This section determines the share of Nb replaced by V that gives TaNbN2 (P321) a volume per atom of 10.97 Å³, within 0.05 Å³, from PBEsol calculations in VASP. The available settings are limited to 0, 33.3, 66.7 and 100 %.

The search begins at 100 %, which gives 10.26 Å³. Since the first run starts from the edge of the range and gives too low a value, the search can only move one way. The run with 33.3 % follows and gives 10.97 Å³. This value is within the tolerance, which ends the search.